There are 13 crystals of three elements to choose from. We want one whose transverse speed of sound is 2.2 km/s, within 0.1 km/s, and we calculate one candidate at a time with SevenNet-l3i5 in SevenNet. The mean nearest-neighbour distance of each candidate has been calculated before. These results are collected below.

```
candidate              mean nearest-neighbour distance (Å)
Ga5AsP4 (R3m)                                         2.39
CoRuSi4 (R-3m)                                        2.31
Hf8Al3Ga (P422)                                       2.80
TaNbO4 (Cmmm)                                         2.03
ZrZnO3 (R3c)                                          2.03
Ta2GeC (P3m1)                                         2.18
Ni3IrSi4 (Pmc2_1)                                     2.32
W5SiB2 (I4/mcm)                                       2.33
ZrHfO4 (P2_1/m)                                       2.07
PtIrSi (half-Heusler)                                 2.47
Al3InO6 (R-3)                                         1.90
MgGeO2 (R-3m)                                         2.20
Si7SnC8 (P3m1)                                        1.91
```

In earlier results for crystals of three elements, crystals with a larger mean nearest-neighbour distance mostly show a lower transverse speed of sound. The choice of candidate follows this trend.

Our first calculation is for Ta2GeC. The transverse speed of sound is 1.5 km/s. That is too low, so next we pick a crystal with a smaller mean nearest-neighbour distance: ZrZnO3, at 2.03 Å. It gives 3.2 km/s. A linear estimate from the last two results points to a mean nearest-neighbour distance of about 2.12 Å. Among the remaining crystals, ZrHfO4 is closest at 2.07 Å, and it yields 2.2 km/s. We are now within the tolerance, so this is the crystal the search was meant to find.